The question here is at which biaxial strain in its plane the density of states near the Fermi level of NbWSe2S2 (single layer) reaches 0.494 states/eV per atom, within 0.004 states/eV per atom. We answer it with PBE calculations in Quantum ESPRESSO. The available settings are limited to -0.75, 0, +0.75 and +1.5 %.

At 0 %, the first calculation yields 0.549 states/eV per atom.

Since the value is too high and one run shows no direction, we add a run at -0.75 %. It comes out at 0.577 states/eV per atom.

A linear estimate from the last two runs points to about +1.47 %. The nearest setting we can use is +1.5 %, and it gives 0.496 states/eV per atom.

This lies within the tolerance around the target of 0.494 states/eV per atom, and the search stops after three runs.